### Search over pressure for a set density in Cu (fcc)

For Cu (fcc), the pressure is varied until the density comes within 0.040 g/cm³ of 9.175 g/cm³. All runs use MEAM in LAMMPS 22 Jul 2025. No setting other than 0, 4, 8 and 16 GPa is open for a run.

Starting at 0 GPa gives a value of 8.947 g/cm³. The value so far is too low. It is known that pressure raises the density. The next setting is therefore 8 GPa. It gives 9.405 g/cm³.

A linear estimate from the last two runs puts the target near 4.0 GPa. The run is made at 4 GPa, the closest available setting. The result is 9.187 g/cm³. That meets the target. The answer is 4 GPa, with 9.187 g/cm³.